For 13 bismuth-doped crystals, the substitution energy is not yet known. The crystal that reaches 3.462 eV, within 0.300 eV, is located by calculating the candidates successively with PBE in VASP. Listed below is the distance to the site's neighbours of each candidate, as found in earlier calculations.

| candidate | crystal structure | defect | mean distance to neighbours (Å) |
|---|---|---|---|
| HfSnO4 | Cmmm | Bi-doped, +1.6% biaxial strain in the (100) plane, cell of 24 atoms | 2.24 |
| LaSbTe | P4/nmm | Bi-doped, cell of 24 atoms | 3.34 |
| SrMg2FeH8 | P-3m1 | Bi-doped, cell of 36 atoms | 2.38 |
| ZrSi2Ge3N8 | Imm2 | Bi-doped, cell of 28 atoms | 2.27 |
| HfN | rock salt | Bi-doped, cell of 32 atoms | 2.38 |
| Si3GeC2 | I-4m2 | Bi-doped, cell of 30 atoms | 2.46 |
| Si4GeSn3 | P-43m | Bi-doped, cell of 32 atoms | 2.77 |
| Ga2SbAs | Pmm2 | Bi-doped, cell of 24 atoms | 2.74 |
| ZrTi2N3 | Immm | Bi-doped, cell of 30 atoms | 2.37 |
| TiSiC2 | P3m1 | Bi-doped, cell of 48 atoms | 2.29 |
| KMgAs | P4/nmm | Bi-doped, cell of 24 atoms | 2.97 |
| ZrHfO4 | Pban | Bi-doped, cell of 24 atoms | 2.23 |
| Ge3N4 | I-43d | Bi-doped, cell of 28 atoms | 2.20 |

Earlier results for bismuth-doped crystals show that those with a larger distance to the site's neighbours mostly have a lower substitution energy. This guides the choice of candidates.

For Bi-doped LaSbTe, the first candidate, the calculation yields 0.183 eV.

This is too low, so a crystal with a smaller distance to the site's neighbours is taken next: Bi-doped KMgAs, whose distance to the site's neighbours is 2.97 Å. It gives 2.603 eV.

On a linear estimate from the two most recent results, the target corresponds to a distance to the site's neighbours near 2.84 Å. The closest remaining candidate is Bi-doped Si4GeSn3, at 2.77 Å. Its result is 1.086 eV.

Against the expected tendency, Bi-doped Si4GeSn3 lies further from the target. Evidently the distance to the site's neighbours does not determine the result alone. The search proceeds. Being too low, this result points to a crystal with a smaller distance to the site's neighbours. The choice falls on Bi-doped Si3GeC2 (2.46 Å), which yields 3.596 eV.

Since this result is within the tolerance, the crystal in question is the one looked for.